At which biaxial strain in the (100) plane does the density of TaCoIrRu (Pmmm) come to 15.981 g/cm³, within 0.010 g/cm³? This is answered with PET-OMat-S in UPET 0.3.1. Values can be obtained at -1.5, -1, -0.5 and 0 %, but not in between.

The search starts at 0 %. This gives 15.767 g/cm³.
The result so far is too low. Since stretching a crystal usually lowers its density, the next setting is −0.5 %. It gives 15.834 g/cm³.
By a linear estimate from the last two runs, the target lies at about −1.60 %. The next run is at −1.5 %, the closest setting. It gives 15.981 g/cm³.
The result is close enough to the target. The search took three runs.

The following table gives every run in this section, in the order in which it was carried out.

```
strain (%)  density (g/cm³)
0                    15.767
−0.5                 15.834
−1.5                 15.981
```